Candidates: 11 crystals of space group I-42m. Target formation energy -0.33 eV/atom ± 0.05 eV/atom. One calculation per candidate, PBEsol, GPAW 26.7.0. Volume per atom for each candidate, from earlier calculations:

```
candidate,volume per atom (Å³)
CdCu2SnS4,20.76
NbCu3Se4,21.30
AlAgHg2Te4,32.09
ScZn2CuS4,19.82
Ga3InTe4,27.11
Tl2NiSnTe4,28.14
MnIn2AgSe4,27.08
In4GeBi2Te,34.76
Tl2NiPbTe4,28.13
SrRu2PbO6,11.96
LaTi2O6,12.65
```

The choice of candidates relies on earlier results for crystals of space group I-42m, in which a larger volume per atom has mostly come with a higher formation energy. Start with ScZn2CuS4: -0.99 eV/atom. To bring the result up, MnIn2AgSe4 is calculated next, with a larger volume per atom of 27.08 Å³. It gives -0.31 eV/atom. Accepted as the crystal looked for. Total: two runs.